Finding a target density among crystals of space group P2/m that contain oxygen

The aim was to find which of 9 crystals of space group P2/m that contain oxygen had a density of 11.506 g/cm³, within 0.200 g/cm³. The density was calculated for one candidate at a time with MACE-MPA-0 in MACE.

Known values of mean atomic mass for the candidates are listed below.

```
candidate   mean atomic mass (u)
NaLiMn2O4                   25.5
ZnCoPt2O4                   72.3
HfTiO                       80.8
Ta3RhO8                     64.5
CoHgPt2O4                   89.2
Cd4SiSnO8                   51.7
BaSrAs4O12                  39.8
Ti3TaO8                     37.7
Zn2AuSbO4                   64.2
```

Candidates were chosen using a trend seen in earlier results for crystals of space group P2/m that contain oxygen, where a higher mean atomic mass mostly came with a higher density.

The first candidate was BaSrAs4O12, with a density of 4.876 g/cm³. To raise the value, a higher mean atomic mass was needed. CoHgPt2O4, with a mean atomic mass of 89.2 u, came next and gave 11.560 g/cm³. This crystal met the target of 11.506 g/cm³ and was therefore the one sought.